The band gap of crystals that contain lead and the search for a target value

The question is which of 11 crystals that contain lead reaches a band gap of 1.854 eV, to within 0.090 eV. Each candidate is calculated in turn using PBE+rVV10L in VASP. All structures used here had first been relaxed with PBE.

For every candidate, the mean atomic mass is known beforehand, as shown below.

```
candidate	structure	mean atomic mass (u)
TiSnPb2O6	P4/mmm	67.7
Si3Pb5C4	Pm	97.4
Cs2Pb2I3Cl3	Pmm2	116.7
SnPb4Te2Se3	R3m	144.0
Cd2CuAuPb2	F222	150.0
ZrTi2Pb3O9	Cmm2	63.5
Ni3SnPbS2	R-3m	80.9
ZrHf2Pb3O9	Cmm2	80.9
Ba2ZrPbO6	Fm-3m	66.9
Ru4Ge3Pb	R3	103.7
Li2PbO2	C2/c	50.6
```

For crystals that contain lead, earlier results show that a higher mean atomic mass mostly goes with a smaller band gap, and the choice of candidates followed this trend.

Si3Pb5C4 is calculated first, with a result of 0.000 eV.

Since the value is too low, the next candidate is Li2PbO2, with a lower mean atomic mass of 50.6 u. Its result is 2.322 eV.

From a straight line through the last two results, the target should lie at a mean atomic mass of about 60.0 u. ZrTi2Pb3O9, at 63.5 u, is the nearest of those left and gives 2.152 eV.

The result is above the target, so we choose a crystal with a higher mean atomic mass, namely TiSnPb2O6 (67.7 u). It gives 1.815 eV.

The search stopped here, since this crystal gives the required value within the tolerance.